**Searching crystals of space group Fd-3m for a target maximum atomic spin moment**

The search covers 10 crystals of space group Fd-3m. The goal is a maximum atomic spin moment of 1.82 μB, within 0.05 μB. One by one, candidates get a PBE calculation in VASP 6.6.1.

For each candidate, the mean nearest-neighbour distance comes from earlier calculations. They are listed here.

| candidate | mean nearest-neighbour distance (Å) |
|---|---|
| Fe | 2.471 |
| Nd2Hf2O7 | 2.146 |
| CoPd | 2.663 |
| Nd2Ir2O7 | 2.094 |
| CoRh | 2.626 |
| MnO2 | 1.922 |
| Co | 2.432 |
| KFe2S6 | 2.374 |
| Ta2Mn2O7 | 2.047 |
| NiIr | 2.642 |

A rule of thumb guides the next pick. In earlier results for crystals of space group Fd-3m, those with a larger mean nearest-neighbour distance mostly have a smaller maximum atomic spin moment. MnO2 comes first. It gives 2.85 μB. That is too high. So the next crystal should have a larger mean nearest-neighbour distance. We pick Nd2Hf2O7, with 2.146 Å. It gives 2.83 μB. Too high. Co has a larger mean nearest-neighbour distance, namely 2.432 Å, so it comes next. It gives 1.81 μB. This is the crystal the search was looking for.